At which biaxial strain in the (001) plane does the volume per atom of AlWMo2N4 (Cm) reach 12.65 Å³, within 0.02 Å³? Calculations with PBE in the unnamed code answer this. Calculations are available only at the following settings: 0, +0.75, +1.5 and +2.25 %.

Starting at 0 %, the run gives 12.53 Å³.

So far the result is too low. It is known that stretching a crystal usually gives it more volume. The search therefore continues with +0.75 % and obtains 12.65 Å³.

With this value inside the tolerance, no further runs are needed.